For AlAuTeSe (P4/nmm), the biaxial strain in the (001) plane is sought at which the volume per atom equals 23.284 Å³ within a tolerance of 0.010 Å³. The calculations use rev-vdW-DF2 in Quantum ESPRESSO. At settings other than -1.5, -1, -0.5 and 0 %, no runs could be done.

At 0 %, the first calculation yields 23.392 Å³. It is known that stretching a crystal usually gives it more volume. With the current value too high, the search therefore moves to −0.5 %, where the result is 23.332 Å³.

A straight line fitted through the two latest points meets the target near −0.90 %. The closest setting available, −1 %, yields 23.283 Å³. This result is close enough to the target of 23.284 Å³, so the search stops here, after three runs in total.